At which biaxial strain in the (001) plane does the volume per atom of TiAl3 (I4/mmm) equal 15.365 Å³, within 0.030 Å³? Calculations with PBEsol in the unnamed plane-wave code settle it. Only -0.75, 0, +0.75 and +1.5 % can be used. Other settings are not available for runs.

First run: at 0 %, the value is 15.565 Å³.

The value so far is too high. It is known that stretching a crystal usually gives it more volume. The next setting is therefore -0.75 %. It gives 15.377 Å³.

That is close enough to 15.365 Å³. No further runs are needed.